To find the biaxial strain in the plane normal to [001] that brings the shortest interatomic distance of InP (zinc blende) to 2.575 Å within 0.001 Å, runs with PBE in the unnamed code are made at several settings. Runs could be performed at -2.22, -1.22, -0.79 and 0 % and at no other settings.

Starting at 0 %, the value obtained is 2.581 Å. The value so far was too high. Since stretching a crystal usually moves its atoms apart, the next run moved to −0.79 %, which gave 2.574 Å. The result falls within the tolerance, which concluded the search.